The task is to find, among 12 crystals of four elements, one with a Young's modulus of 104.0 GPa ± 9.0 GPa. The candidates are calculated one after another with SevenNet-0+D3(BJ) in SevenNet.

Values of formation energy, known from earlier calculations, are as follows for each candidate.

| candidate | structure | formation energy (eV/atom) |
|---|---|---|
| ZrSiN2O | Cc | −1.814 |
| Mg4ZnCdO6 | P2/m | −2.291 |
| NaScTi2O6 | Fm-3m | −2.795 |
| InSb3Te5Se | Pm | −0.224 |
| Ga4Te2SeS | P3m1 | −0.440 |
| MgCdHgO3 | Cm | −1.326 |
| ScSbTeSe2 | R3m | −0.884 |
| Li2GePbTe4 | I-4 | −0.425 |
| MgZnSiO4 | Cm | −2.327 |
| SrTi2PbO6 | Fm-3m | −2.833 |
| BiSbTeSe2 | R3m | −0.288 |
| MgZrTiO5 | Cmc2_1 | −3.127 |

For crystals of four elements, earlier results suggest that a higher formation energy usually comes with a lower Young's modulus, so the choice follows that trend.

The calculation for ScSbTeSe2, the first candidate, gives a Young's modulus of 46.6 GPa.

The result is below the target. The next candidate should have a lower formation energy, and ZrSiN2O (formation energy −1.814 eV/atom) gives 108.6 GPa.

This matches the target of 104.0 GPa within the tolerance. The crystal sought has been found.